At what strain along [0001] under uniaxial stress does the density of GdGa3O6 (R3) reach 7.16 g/cm³, to within 0.01 g/cm³? This is answered with a series of HSE06 calculations in the unnamed code. Only the settings -2.4, -1.2, 0, +1.2 and +2.4 % are available for runs in this workflow.

A first calculation at -1.2 % returns 7.21 g/cm³.

Because stretching a crystal usually lowers its density and the current value is too high, the workflow selects 0 % as the next setting. It returns 7.16 g/cm³. As this falls within the tolerance, the search is complete after two runs.